This section looks for the pressure at which the lattice parameter c of NaIn2AgS4 (C2/m) is 6.410 Å, within 0.004 Å. All runs use PBEsol in GPAW. The accessible settings are limited to 0, 1, 2 and 3 GPa, and no intermediate values can be run.

At 0 GPa, the first run gives 6.457 Å. So far the result is too high, and pressure usually shortens the lattice parameters. This points to 1 GPa as the next setting, which yields 6.433 Å. The last two runs, joined by a straight line, put the target near 2.0 GPa. 2 GPa is the closest available setting and gives 6.407 Å. The search is complete, since this value is within the tolerance.

In order of execution, the runs discussed so far are summarized below.

```
pressure (GPa)	c (Å)
0	6.457
1	6.433
2	6.407
```